The question is which of 9 crystals that contain gadolinium has an effective electron mass of 1.799 mₑ. A tolerance of 0.060 mₑ is allowed. Each candidate is calculated one at a time with HSE06 in the unnamed plane-wave code. Earlier calculations give the band gap of each candidate. The table lists these values.

| candidate | band gap (eV) |
|---|---|
| GdGa3O6 (R3) | 4.54 |
| GdGaO3 (C2/m) | 4.70 |
| GdGaO3 (R3c) | 5.59 |
| GdYSc2O6 (Pmn2_1) | 6.24 |
| Gd3GaO6 (R3) | 5.39 |
| Gd3GaO6 (Cm) | 4.18 |
| GdY3Sc4O12 (Pm) | 6.30 |
| Gd3YSc4O12 (Pm) | 6.18 |
| GdGa3O6 (C2/m) | 4.39 |

We limit the rule to crystals that contain gadolinium. For these, earlier results show that a larger band gap mostly means a larger effective electron mass. The next candidate is chosen accordingly.

The search begins with Gd3YSc4O12. It gives 1.593 mₑ.

The result lies below the target. So we move to a larger band gap. GdY3Sc4O12, with 6.30 eV, gives 1.905 mₑ.

The result lies above the target. So we move to a smaller band gap. GdYSc2O6, with 6.24 eV, gives 1.762 mₑ.

The result meets 1.799 mₑ. So this crystal is the answer.